### The strain normal to the plane of Li8SnO6 (R-3) as a function of biaxial strain in the (10-10) plane

Target: a strain normal to the plane of 0.701 % for Li8SnO6 (R-3), within 0.100 %. Setting: biaxial strain in the (10-10) plane. Method: PET-OMat-S in UPET 0.3.1. Calculations are available only at -2, -1, +1 and +2 %.

A first run at +1 % yields −0.554 %.

Because a crystal that is stretched in a plane usually gets thinner across it, a result that is too low points to −1 %. That setting gives 0.635 %.

The target is reached within the tolerance. In total, two runs were made.